## Following the band gap of SiGeO4 (Cmmm) as the strain along [001] under uniaxial stress changes, up to the target value

For SiGeO4 (Cmmm), where does the band gap hit 4.68 eV, to within 0.02 eV, as we vary the strain along [001] under uniaxial stress? We find out with HSE06@PBE in GPAW 26.7.0. The crystal structures were relaxed beforehand with PBEsol, and these calculations start from those structures. We're limited here, because the only settings available for a run are -2, -1, 0, +1 and +2 %.

We start at +1 %, which gives 4.79 eV.
That is too high, and from a single run we can't tell which way to move, so the second run goes at +2 %. It gives 4.68 eV.
So we have hit the target of 4.68 eV within the tolerance, and it took two runs in total.